Goal: a transverse speed of sound of 2.824 km/s (tolerance 0.070 km/s) among 12 crystals that contain yttrium. Method: PET-OMat-S in UPET, one candidate per run. Earlier calculations provide the volume per atom for all candidates. I list them here.

| candidate | volume per atom (Å³) |
|---|---|
| YTa3Mn3Ge6 (P6mm) | 16.789 |
| YNbCS (R3m) | 15.952 |
| YSc2In3N6 (Cm) | 12.839 |
| Y6ScGaN8 (C2/m) | 13.756 |
| YS2 (C2/m) | 23.073 |
| Y3Sc3InN7 (R3m) | 13.093 |
| YScIn2N4 (I-4m2) | 13.169 |
| YAl10InN12 (P-1) | 9.418 |
| YGaN2 (P-4m2) | 14.953 |
| LaY2 (P-6m2) | 34.403 |
| GdYP2 (R-3m) | 23.227 |
| YScIn2N4 (C2) | 13.134 |

Among crystals that contain yttrium, earlier results indicate that a larger volume per atom usually comes with a lower transverse speed of sound. This tells me which candidate to try. My first calculation was for YScIn2N4 (I-4m2). It gave 3.741 km/s. Since the value exceeds the target, I took YTa3Mn3Ge6, whose volume per atom is larger at 16.789 Å³. The result was 2.916 km/s. To bring the value down, I picked YS2, with a larger volume per atom (23.073 Å³), and got 2.802 km/s. This crystal is the one I was looking for.